The aim is the biaxial strain in the (001) plane at which WSnO5 (Pm) has a band gap of 0.627 eV (tolerance 0.020 eV). Runs were done with PBEsol in the unnamed plane-wave code. The setting can only take the values -1.6, -0.8, 0, +0.8 and +1.6 %.

A first run at 0 % yields 0.542 eV. That is too low, and one run does not show which direction helps, so I ran +0.8 % as well: 0.494 eV.

The last two runs, joined by a straight line, reach the target at roughly -1.42 %. At -1.6 %, the nearest possible setting, the result is 0.761 eV. With the target between the values at -1.6 % and 0 %, a run at -0.8 % gives 0.616 eV. The target was 0.627 eV, and this result is within the tolerance, which ends the search.